We sought the biaxial strain in the (001) plane at which the volume per atom of InFePN (Pmm2) reaches 14.91 Å³ within 0.04 Å³, using PBEsol calculations in VASP 6.6.1. Calculations are available only at the following settings: -3, -1.5, 0, +1.5 and +3 %.

We began at 0 %, which yields 15.12 Å³. It is known that stretching a crystal usually gives it more volume. As the value so far was too high, the search moved to -3 %, where the result was 14.78 Å³. From a linear estimate based on the last two runs, the target should be reached near -1.9 %. The run at -1.5 %, the nearest available setting, gives 14.91 Å³. With the target of 14.91 Å³ reproduced within the tolerance, the search is complete.

For reference, all calculations are collected below in the sequence in which they were carried out.

| strain (%) | volume per atom (Å³) |
|---|---|
| 0 | 15.12 |
| -3 | 14.78 |
| -1.5 | 14.91 |